**On the strain along [001] under uniaxial stress required for a specified mean nearest-neighbour distance in Mg3ZnTe4 (Cmmm)**

This section seeks the strain along [001] under uniaxial stress for which Mg3ZnTe4 (Cmmm) attains a mean nearest-neighbour distance of 2.8135 Å, allowing a deviation of 0.0009 Å. The mean nearest-neighbour distance is calculated with r2SCAN using GPAW 26.7.0. Runs were possible at -1.5, 0, +1.5 and +3 % only, and the discussion below is confined to these settings.

The search begins at 0 %, where the result is 2.8208 Å. Because the value is too high and one run does not show which way to move, a second setting, -1.5 %, is tried. The result there is 2.8242 Å. A straight line through the last two results reaches the target at about +3.2 %. The nearest available setting is +3 %, which gives 2.8059 Å. Linear estimation from the two latest runs suggests a setting of about +1.1 %. The nearest available choice, +1.5 %, is calculated next and yields 2.8138 Å. With this result, the target of 2.8135 Å is met within the tolerance, and the search concludes after four runs.